Sought: which of 8 crystals with the zinc-blende structure has a band gap of 0.4 eV, within 0.1 eV. The band gap is calculated with LDA (VWN) in FLEUR, one candidate at a time. The geometries used here come from an earlier relaxation with LDA.

The mean atomic mass of each candidate is already known and is listed below.

| candidate | mean atomic mass (u) |
|---|---|
| BP | 20.9 |
| AlP | 29.0 |
| AlSb | 74.4 |
| AlN | 20.5 |
| CdSe | 95.7 |
| ZnSe | 72.2 |
| MgSe | 51.6 |
| AlAs | 51.0 |

Previous results for crystals with the zinc-blende structure indicate that a higher mean atomic mass mostly comes with a smaller band gap. Candidates were chosen with this in mind.

ZnSe is calculated first. Its band gap comes out as 1.3 eV. To bring the result down, CdSe is calculated next, with a higher mean atomic mass of 95.7 u. It gives 0.4 eV. This crystal is the one sought, and the search ends.